## Screening crystals of three elements for a target density

This memo reports a search among 10 crystals of three elements for one with a density of 3.067 g/cm³, to within 0.100 g/cm³. Candidates are calculated one after another with PBE+D3(BJ) using GPAW 26.7.0. For guidance, the table gives the already known mean atomic mass of every candidate.

```
candidate  structure  mean atomic mass (u)
NbMoS4          P2/m                    53
Zn2SeS          P3m1                    60
MgAl2C2        P-3m1                    20
YCBr            C2/m                    60
W4Se7S          P3m1                   110
PdPtS4          P2/m                    72
In4P3Cl3         P-1                    66
NbMoSe4       P2_1/m                    84
TaNb3S8          R3m                    60
Ti3AgSe6       P-3m1                    73
```

Guided by earlier results for crystals of three elements, where a higher mean atomic mass mostly came with a higher density, the search picks candidates accordingly.

First up is TaNb3S8, at 5.339 g/cm³.

Next, MgAl2C2, picked for its lower mean atomic mass of 20 u because the last value was too high. It returns 3.018 g/cm³.

This is the crystal the search was looking for, so it ends here.